**Finding a crystal with a given density among crystals of space group Imm2 that contain oxygen**

We look for a crystal among 9 crystals of space group Imm2 that contain oxygen whose density is 6.120 g/cm³, to within 0.100 g/cm³. Candidates are calculated one by one with vdW-DF-C09 in SIESTA. The table below gives the mean atomic mass of every candidate, which is known beforehand.

<table>
<tr><th>candidate</th><th>mean atomic mass (u)</th></tr>
<tr><td>Mg2Zn2CdO5</td><td>37.2</td></tr>
<tr><td>Sr2IrS2O2</td><td>66.2</td></tr>
<tr><td>VBrClO</td><td>45.6</td></tr>
<tr><td>Ge3Pb5O8</td><td>86.4</td></tr>
<tr><td>Sr2OsS2O2</td><td>65.9</td></tr>
<tr><td>Sr2TaS2O2</td><td>64.6</td></tr>
<tr><td>Sr2PtS2O2</td><td>66.6</td></tr>
<tr><td>BaSrHf2O6</td><td>67.8</td></tr>
<tr><td>Sr2RuS2O2</td><td>53.2</td></tr>
</table>

The choice is guided by what earlier results show for crystals of space group Imm2 that contain oxygen: where the mean atomic mass is higher, the density is mostly higher as well.

Starting with Sr2TaS2O2, we obtain 5.559 g/cm³.

Too low. Moving to a higher mean atomic mass, the search takes BaSrHf2O6, at 67.8 u, which returns 8.032 g/cm³.

A straight line through the last two results puts the target at a mean atomic mass of about 65.3 u. Of the remaining candidates, Sr2OsS2O2 comes nearest (65.9 u), and it gives 6.056 g/cm³.

This crystal meets the target of 6.120 g/cm³, and the search stops after three runs.